## Finding the shear strain ε_xy that gives W (bcc) a chosen energy above the undeformed crystal

We want the energy above the undeformed crystal of W (bcc) to come to 9.0 meV/atom, give or take 0.6 meV/atom, by changing the shear strain ε_xy. Each run is a calculation with r2SCAN in the unnamed plane-wave code. Only the following settings are available for runs: +0.29, +0.57, +0.86, +1.14, +1.43, +1.71 and +2 %.

At +0.29 %, the starting point, the result is 0.3 meV/atom. Because the energy rises as the crystal is deformed further, a result that is too low points toward +0.57 %. Running at +0.57 %, we obtain 1.0 meV/atom. We moved in the right direction, but not far enough. The next run, at +0.86 %, gives 2.2 meV/atom.

The change was in the right direction but too small. Going further, to +1.14 %, we find 3.9 meV/atom. Not far enough yet. The next setting along the same direction is +1.43 %, and it gives 6.1 meV/atom. Still short of the target, we go on in the same direction to +1.71 %, which yields 8.8 meV/atom. Since this is within the tolerance, the search is finished after six runs.